Which of the crystals of four elements has the wanted effective hole mass?

I searched 9 crystals of four elements for one with an effective hole mass of 0.519 mₑ, allowing 0.040 mₑ either way. The effective hole mass of each candidate came from a separate RPBE calculation in SIESTA. The crystal structures themselves had been relaxed beforehand with a different method, PBE. Earlier calculations give the minimum direct gap for every candidate, listed here:

| candidate | minimum direct gap (eV) |
|---|---|
| Al2GaIn3N6 (P3m1) | 0.53 |
| Y9Sc2InN12 (C2/m) | 1.09 |
| Al2In4As3P3 (P3m1) | 0.62 |
| Ba2ScNbO6 (Amm2) | 1.88 |
| Al2In2AsP3 (R3m) | 1.49 |
| HfTi2Ge3O9 (P4mm) | 2.45 |
| Al3GaIn2N6 (P31m) | 1.57 |
| BaHfAl2O6 (Imm2) | 3.94 |
| LiTa2AgO6 (Cmmm) | 1.66 |

For crystals of four elements, earlier results suggest a trend: the minimum direct gap and the effective hole mass tend to rise together, so those with a larger minimum direct gap mostly have a larger effective hole mass. This guides which one to pick.

I started with Al2In4As3P3, which gives 0.157 mₑ.

Since the value falls short, the next candidate is Al2In2AsP3, whose minimum direct gap of 1.49 eV is larger. The result is 0.233 mₑ.

That is too low, so the next candidate should have a larger minimum direct gap: Ba2ScNbO6, with a minimum direct gap of 1.88 eV. It gives 1.721 mₑ.

A linear estimate from the last two runs gives a minimum direct gap of roughly 1.56 eV. The nearest crystal still available is Al3GaIn2N6 (1.57 eV), with a result of 0.491 mₑ.

That is close enough to 0.519 mₑ, so the search stops with this crystal.